Using PBEsol in Quantum ESPRESSO 7.5, I look for the pressure at which LaAl3C3 (P6_3/mmc) reaches a lattice parameter c of 17.53 Å, within 0.01 Å. Runs are available at 0, 3, 6 and 9 GPa and at no other settings.

The first run, at 0 GPa, gives 17.83 Å. So far the result is too high. Because pressure usually shortens the lattice parameters, the next run used 6 GPa. It gives 17.62 Å. A straight line through the last two runs reaches the target at about 8.6 GPa. The nearest available setting is 9 GPa, which gives 17.53 Å. It matches the target of 17.53 Å within the tolerance. Search complete.

I summarise all of these runs in the following table, in the order made.

\begin{tabular}{lr}
\hline
pressure (GPa) & c (Å) \\
\hline
0 & 17.83 \\
6 & 17.62 \\
9 & 17.53 \\
\hline
\end{tabular}